## Searching crystals that contain lithium for a wanted effective electron mass

The aim is to find, among 11 crystals that contain lithium, a crystal whose effective electron mass is 0.455 mₑ within 0.020 mₑ. We calculate one candidate after another, using mBJ in VASP 6.6.1. The geometries were not relaxed in this step, but earlier with PBE. From earlier calculations, the band gap of each candidate is already known, and the table below lists these values.

```
candidate,structure,band gap (eV)
LiInO2,Cmmm,3.210
Li2GaInO4,C222_1,4.278
Li4PbSe2I2,P4/mmm,1.447
Li3AsO4,Pnma,6.546
CsLiAu2S2,C2/m,3.125
Li2Al2TeSe3,C2,3.621
Li16Sb2N8O,R-3,3.674
LiGaO2,Pna2_1,5.277
LiCdAsO4,I-4,5.127
LiZnP,half-Heusler,2.035
LiPF6,R-3,11.119
```

Among crystals that contain lithium, a larger band gap has mostly gone together with a larger effective electron mass in earlier results. This helps us decide which candidate to try.

Our first choice is LiZnP. Its effective electron mass is 0.343 mₑ. The value is too low. CsLiAu2S2 has a larger band gap, namely 3.125 eV, so it comes next, giving 0.445 mₑ. This is the crystal we were looking for, and the search ends here.